# Selecting from crystals of space group R-3m by effective electron mass

Among 10 crystals of space group R-3m, we look for one whose effective electron mass equals 0.412 mₑ to within 0.010 mₑ. The effective electron mass is calculated with PBEsol in VASP 6.6.1, one candidate after another.

The table below gives the minimum direct gap of every candidate, taken from earlier calculations.

```
candidate	minimum direct gap (eV)
SrCaO2	3.5
CsLuS2	2.6
GaInCu2O4	1.0
Ca2Ga2HgO6	0.6
Ga3InCd2O8	1.4
KLuS2	3.0
NaPt2S3	1.0
RbLuS2	2.9
Mg2ZnCdS4	1.5
NaAuBr2	0.8
```

Our choice is guided by earlier results for crystals of space group R-3m, in which a larger minimum direct gap mostly went along with a larger effective electron mass.

Our first choice is Ga3InCd2O8, for which we obtain 0.181 mₑ.

To raise the result, a candidate with a larger minimum direct gap is selected: SrCaO2 (3.5 eV), giving 0.520 mₑ.

A linear estimate from the last two results places the target near a minimum direct gap of 2.8 eV. Among those left, RbLuS2 comes closest with 2.9 eV, and the calculation gives 0.479 mₑ.

As the last result is too high, we pick CsLuS2, whose minimum direct gap of 2.6 eV is smaller, and find 0.421 mₑ.

The result lies close enough to the target of 0.412 mₑ, and this crystal is therefore the one sought.